I want to find, among 10 crystals that contain germanium, one with a volume per atom of 13.54 Å³, within 0.60 Å³. I compute the candidates one after another with PBE in VASP 6.6.1.

Known beforehand is the mean atomic mass of each candidate, as listed here:

| candidate | structure | mean atomic mass (u) |
|---|---|---|
| CdGeN2 | P3m1 | 53.26 |
| ZrHfGe2 | Immm | 103.74 |
| Cu2GePbSe4 | I-4 | 90.35 |
| AgGe2BiP4 | I-4 | 73.25 |
| HfSiGe2O8 | Pmmm | 39.99 |
| NiGe | zinc blende | 65.66 |
| GeS2 | I-42d | 45.58 |
| TiZn2GeO6 | R3 | 34.73 |
| Si3Ge2C3 | Cmm2 | 33.19 |
| AlNi12SiGe2 | I4/mmm | 56.54 |

In earlier results for crystals that contain germanium, the ones with a higher mean atomic mass have mostly shown a larger volume per atom. This guides which candidate I try next. I begin with Cu2GePbSe4 and obtain a volume per atom of 26.18 Å³. Too high. The next candidate has a lower mean atomic mass: HfSiGe2O8 (39.99 u). The result is 10.14 Å³. I estimate with a straight line through the last two results that the target lies at a mean atomic mass of about 50.66 u. The nearest remaining candidate, CdGeN2 (53.26 u), gives 14.05 Å³. This crystal is the one I was looking for, so the search ends here.